Using PBE in GPAW 26.7.0, I search for the biaxial strain in its plane that gives HfTeS (single layer) a maximum zone-centre phonon frequency without LO shift of 298 cm⁻¹, with a tolerance of 1 cm⁻¹. Calculations can be run at 0, +0.75, +1.5 and +2.25 %, but not at values in between or beyond these.

Starting at +2.25 %, I get 285 cm⁻¹.

Because the first run, at the end of the range, gave a value that was too low, I could only move in one direction. I chose +1.5 % and obtained 289 cm⁻¹.

Drawing a straight line through the last two points, I expect the target at about -0.19 %. The run at 0 %, the nearest setting, gives 298 cm⁻¹.

The value is within the tolerance, which completes the search in three runs.